## Matching a wanted minimum direct gap within crystals of three elements

Which of 10 crystals of three elements has a minimum direct gap of 1.687 eV, within 0.100 eV? To find out, I calculated the minimum direct gap with r2SCAN in Quantum ESPRESSO 7.5 for one candidate after another. Before these calculations, the crystal structures were relaxed with PBE+D3(BJ). The table below gives the known mean atomic mass of every candidate.

| candidate | structure | mean atomic mass (u) |
|---|---|---|
| AlB5N6 | P-62m | 13.76 |
| B2PN | P-6m2 | 16.65 |
| LiHO | Cmcm | 7.98 |
| Zr2Br3Cl5 | P1 | 59.94 |
| W3MoS8 | P-6m2 | 75.33 |
| WMoS4 | P-3m1 | 68.01 |
| ZrBrN | Pmmn | 61.71 |
| Ag4I3Cl | P3m1 | 105.95 |
| KH2N | P4_2/ncm | 13.78 |
| HfTiI8 | C2 | 124.16 |

For crystals of three elements, the earlier data suggest a pattern: the mean atomic mass and the minimum direct gap mostly move in opposite directions. So when I needed a smaller minimum direct gap, I looked at candidates with a higher mean atomic mass.

1. I started with ZrBrN, whose minimum direct gap came out as 2.241 eV.
2. That is too high, so I moved to a crystal with a higher mean atomic mass: W3MoS8, at 75.33 u. It gave 1.669 eV.

The value is close enough to 1.687 eV, so this crystal is the one I wanted, found after two runs.